### Screening of point defects in crystals that contain selenium for a specified maximum gap near the Fermi level

Among 10 point defects in crystals that contain selenium, a crystal with a maximum gap near the Fermi level of 0.54 eV, within 0.03 eV, was sought by calculating the maximum gap near the Fermi level of one candidate after another with PBEsol in the unnamed code.

The candidates and their distance to the site's neighbours, as known from earlier calculations, are set out below.

```
candidate   crystal structure                      defect  mean distance to neighbours (Å)
LuTlSe2                  R-3m                     7.14% P                             2.72
BaScCuSe3                Cmcm                      25% Pb                             2.80
Zn5TeSe2S2               Imm2   P-doped, cell of 30 atoms                             2.28
Sb4SeS5                P2_1/m   P-doped, cell of 40 atoms                             2.59
SrYCuSe3                 Cmcm  Zn-doped, cell of 36 atoms                             2.44
Ga3Te2Se                    –             12.5% Sb, sheet                             2.66
Pb6Te2Se3S               P3m1  Li-doped, cell of 36 atoms                             2.96
Se3S                   P3_121  Bi-doped, cell of 36 atoms                             2.76
Bi2SeO2                I4/mmm                      25% In                             2.22
Zn5HgSeS5                P3m1  Cl-doped, cell of 48 atoms                             2.55
```

For point defects in crystals that contain selenium, earlier calculations indicate that the maximum gap near the Fermi level is mostly smaller where the distance to the site's neighbours is larger. The search made use of this.

The initial candidate, LuTlSe2 with 7.14% P, has a calculated maximum gap near the Fermi level of 0.76 eV. Too high a value calls for a larger distance to the site's neighbours, so Li-doped Pb6Te2Se3S, with 2.96 Å, follows and gives 0.50 eV. This is too low, so a crystal with a smaller distance to the site's neighbours is taken next: BaScCuSe3 with 25% Pb, with a distance to the site's neighbours of 2.80 Å. It gives 0.55 eV. This crystal is therefore the one that was sought, and the search ended there.